### A search through crystals of space group Ama2 for a given density

We search 9 crystals of space group Ama2 for a density of 2.7 g/cm³, within 0.2 g/cm³. Each candidate needs its own calculation. These use PBEsol in the unnamed plane-wave code. The mean atomic mass is already known for each candidate. The table lists it.

```
candidate     mean atomic mass (u)
Hf3TaSiGe                   136.19
LiTaTlP3                     80.87
LiNbAlP3                     36.62
LiTaAlP3                     51.30
AlGaAg2S4                    55.09
SrTaNO2                      62.91
LiHS                         13.34
ZnAu2SnSe4                  111.74
TiZnCu2Se2S2                 57.80
```

We know something about crystals of space group Ama2 from earlier results. Their mean atomic mass and density mostly rise together. So a candidate with a higher mean atomic mass likely has a higher density.

1. We begin with LiTaAlP3, which gives 4.4 g/cm³.
2. This is too high. So we pick a crystal with a lower mean atomic mass: LiNbAlP3, with 36.62 u. It gives 3.2 g/cm³.
3. Too high. We move to a lower mean atomic mass and choose LiHS (13.34 u). The result is 1.5 g/cm³.

The search ends here without a match. Based on the results so far and the rule that guided the search, the wanted crystal should have a mean atomic mass between 13.34 u and 36.62 u. None of the untried candidates has a mean atomic mass in that range. The closest result was that of LiNbAlP3, with 3.2 g/cm³. The search took three runs in total.